We look for the pressure that gives ZnAl2O4 (spinel) a lattice parameter a of 8.093 Å, to within 0.008 Å, using PET-OMat-S in UPET 0.3.1. We can run the calculations only at 0, 3, 6 and 12 GPa.

The run at 3 GPa gives 8.137 Å. We know that pressure usually shortens the lattice parameters. With the value too high, the next setting is 6 GPa, and it returns 8.097 Å. The value is close enough to 8.093 Å, so the search closes after two runs.